Which biaxial strain in the (001) plane gives W3Mo5 (C2) an in-plane stress of 10.787 GPa, within 1.000 GPa? Runs with PBEsol in Quantum ESPRESSO 7.5 settle it. The search is limited to -2.4, -1.2, +1.2 and +2.4 %, as runs at other settings are not possible.

The search starts at +1.2 %, with a result of 5.719 GPa.

The current value is too low. It is known that more stretching needs more tensile stress. This points to +2.4 %, and the run there gives 10.841 GPa. Close enough to the target. Search finished after two runs.